### Finding the biaxial strain in the (111) plane at which SiGe5N8 (F-43m) reaches a wanted band gap

Problem: at which biaxial strain in the (111) plane does the band gap of SiGe5N8 (F-43m) reach 1.176 eV, within 0.030 eV? I answer this with LDA calculations in SIESTA. I did not relax the structures again, as this had been done beforehand with PBE. The settings available to me are 0, +1, +2 and +3 %, and nothing in between.

I start at +2 %, which gives 1.396 eV. Since the result is too high and a single run shows no direction, I add a run at +3 %. It yields 1.188 eV. I am now within the tolerance of the target and stop after two runs.